I look for the biaxial strain in the (001) plane that gives Ta2CrC3 (Immm) a maximum atomic spin moment of 1.96 μB, within 0.01 μB. Method: PBEsol, run in GPAW 26.7.0. I have no settings other than -2, -1, 0, +1 and +2 % to work with.

At +2 % the result is 1.98 μB.

Since the first run sat at an extreme setting and gave too high a value, only one direction is left to search. The next run used +1 %. It gave 1.96 μB. That is within the tolerance, so I stop here.